### Searching crystals that contain zirconium for a given formation energy

The question was which of 16 crystals that contain zirconium has a formation energy of -1.04 eV/atom, within 0.10 eV/atom. I calculated the formation energy one candidate at a time with MACE-MPA-0 in MACE 0.3.16. Here is the mean nearest-neighbour distance for each candidate, taken from earlier calculations:

```json
[
  {"candidate": "ZrHfTiNbO8", "structure": "Pmmm", "mean nearest-neighbour distance (Å)": 2.0507},
  {"candidate": "CaZrO3", "structure": "Cm", "mean nearest-neighbour distance (Å)": 2.1149},
  {"candidate": "Zr3HfO8", "structure": "P4/mmm", "mean nearest-neighbour distance (Å)": 2.2211},
  {"candidate": "ZrPt7Si8", "structure": "Pm", "mean nearest-neighbour distance (Å)": 2.4502},
  {"candidate": "ZrIrAs", "structure": "half-Heusler", "mean nearest-neighbour distance (Å)": 2.6571},
  {"candidate": "Sr2ZrHfO6", "structure": "Pmma", "mean nearest-neighbour distance (Å)": 2.1848},
  {"candidate": "ZrTaNb4N6", "structure": "P3m1", "mean nearest-neighbour distance (Å)": 2.2346},
  {"candidate": "Zr3HfN4", "structure": "Pm-3m", "mean nearest-neighbour distance (Å)": 2.2951},
  {"candidate": "Ba3Zr2HfO9", "structure": "Cmmm", "mean nearest-neighbour distance (Å)": 2.2846},
  {"candidate": "ZrHfNiP", "structure": "Pm", "mean nearest-neighbour distance (Å)": 2.4945},
  {"candidate": "Ba3ZrTi2O9", "structure": "Cmmm", "mean nearest-neighbour distance (Å)": 2.1765},
  {"candidate": "Ba2ZrTiO6", "structure": "Fm-3m", "mean nearest-neighbour distance (Å)": 2.2046},
  {"candidate": "Zr3Si", "structure": "P4_2/n", "mean nearest-neighbour distance (Å)": 2.7580},
  {"candidate": "ZrHfSe4", "structure": "Pc", "mean nearest-neighbour distance (Å)": 2.6772},
  {"candidate": "Zr3Ti3CrN7", "structure": "Cm", "mean nearest-neighbour distance (Å)": 2.1265},
  {"candidate": "Ba2ZrHfAg4O8", "structure": "P-1", "mean nearest-neighbour distance (Å)": 2.1495}
]
```

Earlier results for crystals that contain zirconium show that those with a larger mean nearest-neighbour distance mostly have a higher formation energy as well, so I used that to guide the choice.

CaZrO3 came first and gave -3.32 eV/atom.

With the result too low, ZrHfNiP came next because of its larger mean nearest-neighbour distance (2.4945 Å). It gave -1.00 eV/atom.

This one fits, and the search ended after two runs.